We look for a crystal among 13 crystals of space group P-3m1 whose maximum zone-centre phonon frequency without LO shift is 526.18 cm⁻¹, to within 20.00 cm⁻¹. Each candidate is calculated in turn, using SevenNet-l3i5 in SevenNet 0.13.0.

The mean nearest-neighbour distance of each candidate is known from earlier calculations. The values are listed below.

| candidate | mean nearest-neighbour distance (Å) |
|---|---|
| LuGa2InO6 | 2.014 |
| Li2MnN2 | 1.966 |
| Al3CuRh | 2.478 |
| Ba2SrTi3O9 | 2.165 |
| ZnCu2PbO4 | 1.915 |
| ZrVN2 | 2.184 |
| W2MoO9 | 1.928 |
| MgPb2SeS2 | 2.872 |
| Li2AuCl3 | 2.632 |
| Cs4PtRuF12 | 2.242 |
| Hf2TiC2N | 2.252 |
| LaYMn2O6 | 2.032 |
| Hf2AlC3 | 2.265 |

Earlier results indicate a rule for crystals of space group P-3m1. Those with a larger mean nearest-neighbour distance mostly show a lower maximum zone-centre phonon frequency without LO shift. The search relies on this rule.

The search begins with W2MoO9, which gives a maximum zone-centre phonon frequency without LO shift of 994.37 cm⁻¹.

The result exceeds the target. So we choose Li2AuCl3, whose mean nearest-neighbour distance is larger at 2.632 Å. Its result is 355.42 cm⁻¹.

The target is estimated at a mean nearest-neighbour distance of about 2.444 Å by a straight line through the last two points, and Al3CuRh, with 2.478 Å, is the closest remaining choice. It gives 366.69 cm⁻¹.

The value is below the target. The next candidate needs a smaller mean nearest-neighbour distance. Cs4PtRuF12 has 2.242 Å and gives 535.60 cm⁻¹.

The tolerance is met by this crystal. The search took four runs in total.